**A target shear modulus among crystals that contain titanium**

Target: a shear modulus of 81 GPa, within 5 GPa. Candidates: 10 crystals that contain titanium. Each is calculated in turn with PET-OMAD-S in UPET 0.3.1. The table lists the formation energy of each candidate, taken from earlier calculations.

```
candidate          formation energy (eV/atom)
TiTaMo2 (P4/mmm)                        -0.11
ZrTiMo2Si4 (Pm)                         -0.63
TiAl6W (P4/mmm)                         -0.28
ZrTi6N7 (C2/m)                          -1.94
TiMoC (I-4m2)                           -0.44
TiGa3N4 (Pm-3m)                         -0.51
Ti3VSi2Ge2 (Pmmm)                       -0.48
ZrTiSi2 (Pmn2_1)                        -0.93
Ti5NbN6 (C2/m)                          -1.84
HfTi2V3N6 (C2/m)                        -1.55
```

The choice is guided by earlier results for crystals that contain titanium: where the formation energy is higher, the shear modulus is mostly lower.

For ZrTiMo2Si4, the first candidate, the shear modulus comes out as 98 GPa. The result exceeds the target, so a crystal with a higher formation energy follows. TiMoC, with -0.44 eV/atom, gives 81 GPa. This crystal meets the target of 81 GPa, and the search ends after two runs.